The task is to find, among 13 crystals that contain lanthanum, a crystal whose band gap is 3.07 eV to within 0.10 eV. Each candidate is calculated separately using CP2K 2026.2 with LDA. The crystal structures used here had already been relaxed with PBE before I ran these calculations. The candidates are listed below with their known values of mean atomic mass.

```
candidate          structure  mean atomic mass (u)
LaCu2Sn2              P4/nmm                100.68
La4CdS6O              P6_3mc                 73.03
LaAl2BiO6              I-42m                 49.78
La2ZrS2N2              P-6m2                 65.88
La4MnS6O              P6_3mc                 68.24
La2MgTiO6             P2_1/c                 44.60
La3YAl4O12             Im-3m                 40.28
CaLaAlO4                I4mm                 38.57
LaYAl2O6               I-42m                 37.78
LaCrO3      cubic perovskite                 47.78
LaYAl2O6              P4/mmm                 37.78
LaYZnO4                 I4mm                 51.03
LaTiSO2               P4/mmm                 50.17
```

Earlier results for crystals that contain lanthanum show that those with a higher mean atomic mass mostly have a smaller band gap, and I used this to guide my choice.

The first candidate is La4CdS6O, with a band gap of 2.23 eV. The value is below the target. I therefore chose La2ZrS2N2, with its lower mean atomic mass of 65.88 u, and got 0.15 eV. The result for La2ZrS2N2 moved away from the target, against the rule of thumb, so the mean atomic mass is not all that counts. I continue the search. Since the result is too low, I moved to LaYAl2O6 (I-42m), whose mean atomic mass is lower at 37.78 u. The result is 3.47 eV. A straight line through the last two results puts the target at a mean atomic mass of about 41.17 u. Of the remaining candidates, La3YAl4O12 comes nearest (40.28 u), and it gives 3.04 eV. This is the crystal I was looking for, so the search ends after four runs.